# Finding the biaxial strain in the (001) plane that gives Ni3Pt (Cu3Au type) a chosen volume per atom

For Ni3Pt (Cu3Au type), the volume per atom depends on the biaxial strain in the (001) plane. The search seeks a volume per atom of 12.18 Å³, within 0.01 Å³. The calculations use UPET 0.3.1 with PET-OMat-S. Runs can be made at 0, +0.75, +1.5 and +2.25 % only.

The first run is made at 0 %. The result is 12.11 Å³.

So far the value was too low. The search moved to +0.75 % because stretching a crystal usually gives it more volume. This run gave 12.18 Å³.

The value is within the tolerance of the target, so the search stopped.